At what biaxial strain in the (010) plane does the density of SnPb5Se6 (P2/m) reach 7.617 g/cm³, within 0.010 g/cm³? We answer this with calculations using r2SCAN in GPAW 26.7.0. Only the following settings are available for runs: -0.8, 0, +0.8 and +1.6 %.

Starting at 0 %, we find 7.770 g/cm³. Here stretching a crystal usually lowers its density. With the value so far too high, that places the next run at +1.6 %, and the result there is 7.613 g/cm³.

We have reached the target of 7.617 g/cm³ within the tolerance, which ends the search. Between the runs, interpolation puts the exact target of 7.617 g/cm³ at about +1.559 %.